### BiFeO3 (R3c): biaxial strain in the (10-10) plane needed for a given density

Target: a density of 8.520 g/cm³ (within 0.020 g/cm³) for BiFeO3 (R3c). The biaxial strain in the (10-10) plane is varied and each setting is calculated with r2SCAN in the unnamed plane-wave code. Calculations are available only at -2, -1, 0, +1 and +2 %.

At +1 %, the starting point, the result is 8.252 g/cm³. The last result is too low. As stretching a crystal usually lowers its density, the next candidate is 0 %, whose run gives 8.347 g/cm³.

A straight line through the last two runs reaches the target at about -1.8 %. The nearest available setting, -2 %, gives 8.507 g/cm³. This satisfies the tolerance. No more settings are tried.